## ZnAlCd (P4mm): strain along [110] under uniaxial stress required for a target Fermi velocity

We seek the strain along [110] under uniaxial stress at which the Fermi velocity of ZnAlCd (P4mm) reaches 10.652 ×10⁵ m/s within 0.020 ×10⁵ m/s, using calculations with LDA in SIESTA 5.4.2. Calculations are available only at -3, -2, -1 and 0 %.

Starting at 0 %, the result is 10.941 ×10⁵ m/s. The first run used an extreme setting and gave a value above the target, so only settings on one side remain. The next is -2 %, which gives 10.831 ×10⁵ m/s. The last step went the right way but not far enough, so the next run is at -3 %, further on. It gives 10.639 ×10⁵ m/s. The target of 10.652 ×10⁵ m/s is thus met within tolerance, after three runs. Exactly 10.652 ×10⁵ m/s corresponds, by interpolation between runs, to about -2.93 %.